Determination of the thickness of a film with (001) faces that yields a prescribed density of states near the Fermi level in MoGe2 (Pnma)

The aim is a density of states near the Fermi level of 0.80 states/eV per atom for MoGe2 (Pnma), with a tolerance of 0.03 states/eV per atom. The required thickness of a film with (001) faces is located by a series of PBE calculations in CP2K. The crystal structures had previously been relaxed with PBEsol. The settings considered here are restricted to 4.3, 8.5, 12.8 and 17.1 Å.

A first calculation at 8.5 Å gives 0.48 states/eV per atom.

As the value lies below the target and one run alone does not indicate the trend, 17.1 Å is tried next, giving 0.30 states/eV per atom.

The change moved the value away from the target. A run on the opposite side, at 4.3 Å, yields 0.80 states/eV per atom.

With this value, the target of 0.80 states/eV per atom is met within the tolerance, so the search was ended after three runs.